Which of 9 crystals that contain bromine has a band gap of 4.91 eV, within 0.20 eV? Calculations with r2SCAN+D4 in the unnamed code, one candidate at a time, can find out. Each candidate comes with a known mean atomic mass, shown in the following table.

| candidate | structure | mean atomic mass (u) |
|---|---|---|
| SnBr4 | P2_1/c | 87.7 |
| NH4Br | P4/nmm | 16.3 |
| TiBr3 | P-1 | 71.9 |
| CrBr2 | C2/m | 70.6 |
| FeBr3 | R-3 | 73.9 |
| LaBr3 | P6_3/m | 94.7 |
| MnBr2 | Fd-3m | 71.6 |
| KBr | CsCl type | 59.5 |
| CsHgBr3 | cubic perovskite | 114.6 |

Guided by earlier results for crystals that contain bromine, the search relies on the finding that those with a higher mean atomic mass mostly show a smaller band gap.

The search starts with CsHgBr3, which gives 0.00 eV.

To bring the value up, a crystal with a lower mean atomic mass is chosen: KBr, at 59.5 u. It gives 4.82 eV.

That matches the target of 4.91 eV, so this crystal is the one sought.